We want the biaxial strain in the (0001) plane at which WSe2 (P6_3/mmc) has a minimum direct gap of 2.00 eV. A deviation of up to 0.02 eV is acceptable. The calculations use GFN1-xTB in tblite. Only the settings -0.5, 0, +0.5 and +1 % are open to us.

The first run, at 0 %, gives 1.97 eV.

This value is too low. One run does not show which way to go. So a second run is made at +0.5 %, and it gives 1.90 eV.

We moved in the wrong direction. The next setting, -0.5 %, lies on the other side. The result is 2.05 eV.

No available setting meets the target of 2.00 eV. The neighbours -0.5 % and 0 % bracket it. Both results miss by more than the tolerance. The nearer one is 0 %, at 1.97 eV. Between the two, a straight line crosses the target near -0.19 %.